This part searches for a value of the biaxial strain in the (010) plane that brings the strain normal to the plane of B2AsN (C2/m) to -0.438 %. Results within 0.200 % count as a match. The method is r2SCAN, and the program is VASP. Results can be computed for -3, -1.5, +1.5 and +3 %, but not for any other setting.

The first run, at -3 %, gives 1.855 %. So far the result is too high. Since a crystal that is stretched in a plane usually gets thinner across it, the next setting should be -1.5 %. The run with -1.5 % gives 1.003 %. The last two runs define a straight line. This line reaches the target at roughly +1.0 %. The run at the nearest setting, +1.5 %, gives -0.479 %. The result matches -0.438 % within the tolerance. So the search stops after three runs.